### Which of the films with (111) faces has the wanted surface energy

There are 9 films with (111) faces to choose from. We want one whose surface energy is 1.416 J/m², within 0.060 J/m², and we calculate one candidate at a time with PBE in GPAW. We start from values found in earlier calculations. The following table gives the mean nearest-neighbour distance for each candidate.

```
candidate      crystal structure    film  mean nearest-neighbour distance (Å)
Sr3Ca(111)            Cu3Au type   3.4 Å                               4.1760
Fe3Pt(111)            Cu3Au type   8.6 Å                               2.6218
Pt(111)                      fcc   9.2 Å                               2.7980
In2Pt(111)          antifluorite  11.2 Å                               2.7825
Rb2SnBr6(111)              Fm-3m   6.4 Å                               2.8636
Ti2Ni(111)          antifluorite  16.9 Å                               2.5210
Al(111)                      fcc  18.7 Å                               2.8576
Cs2TeCl6(111)              Fm-3m  18.7 Å                               2.8301
BaCl2(111)              fluorite  17.1 Å                               3.1896
```

Earlier results for films with (111) faces show that those with a larger mean nearest-neighbour distance mostly have a lower surface energy. We use this to guide the choice. Our first calculation is for Al(111). The surface energy is 0.822 J/m². Too low. To bring the value up, we move to a smaller mean nearest-neighbour distance. The next candidate is Ti2Ni(111) with 2.5210 Å, and it gives 1.407 J/m². That value is near enough to the target, and we stop here with this crystal.